The aim was to find the pressure at which the Young's modulus of HgTe (zinc blende) reached 38.75 GPa within 0.50 GPa. This was determined from PBEsol calculations in VASP. The grid of settings comprised 0, 2, 4, 6 and 8 GPa only.

Starting at 4 GPa, we obtained 34.52 GPa.

The result fell short of the target. With only one point available, the direction of change was unknown, and a further run at 0 GPa gave 38.42 GPa.

The value was within the tolerance, and the search was complete after two runs.